Target for Pt4Si3Ge (Pmn2_1): a density of 12.20 g/cm³, within 0.01 g/cm³. I change the biaxial strain in the (010) plane and calculate each setting with SevenNet-l3i5 in SevenNet. For this, I am restricted to runs at 0, +1.2, +2.4 and +3.6 %.

At 0 % the result is 12.28 g/cm³.
Result is too high. From physics, stretching a crystal usually lowers its density. Next I ran +1.2 %, and it gave 12.19 g/cm³.
This is within tolerance, so the search ends after two runs.
Between the runs, an interpolation puts exactly 12.20 g/cm³ at about +1.07 %.